### Tuning the transverse strain of AlRu (CsCl type) by strain along [110] under uniaxial stress

This study addressed the strain along [110] under uniaxial stress required for a transverse strain of 0.7 % in AlRu (CsCl type), within 0.1 %. The transverse strain was calculated with PBEsol using CP2K 2026.2. Only the settings -2.4, -1.2, +1.2 and +2.4 % were available for the calculations.

We started at +2.4 % and obtained -0.6 %. Because a crystal that is stretched in one direction usually shrinks across it and the last result was too low, the search proceeded to -1.2 %. This run gave 0.3 %. A linear estimate from the last two runs placed the target near -2.8 %. The run at -2.4 %, the closest available setting, yielded 0.7 %. This value fell within the tolerance, so the search was concluded after three runs.